## Finding the thickness of a film with (101) faces that gives WSi2 (I4/mmm) a target mean nearest-neighbour distance

At which thickness of a film with (101) faces does the mean nearest-neighbour distance of WSi2 (I4/mmm) come to 2.584 Å, within 0.001 Å? To answer this, PBE calculations are run in Quantum ESPRESSO at several settings. Only the settings 6, 9, 12 and 14.9 Å can be computed.

A first run is made at 6 Å. It gives 2.554 Å. The first run used the setting at one end of the available range, and its result was too low. Only settings on one side of it remain, so the next run uses 9 Å, which gives 2.566 Å. The change was in the right direction but too small. Moving further, to 12 Å, gives 2.576 Å. This is closer, but the target has not yet been reached. The next run continues in the same direction, at 14.9 Å, and gives 2.583 Å. This result is within the tolerance, so the search ends here.